This report covers a search among 9 crystals of space group P-3m1 for a maximum zone-centre phonon frequency without LO shift of 382.0 cm⁻¹ within 5.0 cm⁻¹. Each candidate is calculated separately with PBE+D3(BJ) in GPAW. Starting point: volume per atom per candidate, from earlier calculations.

```
candidate  volume per atom (Å³)
GaInTe2                    32.4
In2SeS                     27.6
ReSeS                      17.9
GeSeS                      20.8
ZrPtSe4                    22.2
PtAs2                      18.1
GaInSeS                    25.2
TiS2                       17.9
HfSnS4                     22.1
```

For crystals of space group P-3m1, earlier results link a larger volume per atom to a mostly lower maximum zone-centre phonon frequency without LO shift. The next candidate is chosen on that basis. The first candidate is ZrPtSe4. Its maximum zone-centre phonon frequency without LO shift comes out as 259.0 cm⁻¹. Too low. Moving to a smaller volume per atom, TiS2 (17.9 Å³) is calculated and yields 382.8 cm⁻¹. That matches the target of 382.0 cm⁻¹, so this crystal is the one sought. The search is complete after two runs.